Finding the pressure that gives AlCoAg2 (P4/mmm) a chosen maximum zone-centre phonon frequency without LO shift

Which pressure gives AlCoAg2 (P4/mmm) a maximum zone-centre phonon frequency without LO shift of 281.3 cm⁻¹, within 1.0 cm⁻¹? Calculations with PBEsol, carried out in the unnamed plane-wave code, settle this. No settings other than 0, 2, 4 and 6 GPa can be run.

The search begins at 0 GPa, which yields 273.6 cm⁻¹. The opening run, at an outermost setting, returned a value below the target. All remaining candidates lie on one side of it. The search continues with 2 GPa, which gives 281.2 cm⁻¹. This meets the target of 281.3 cm⁻¹ within the tolerance. Two runs were needed in total.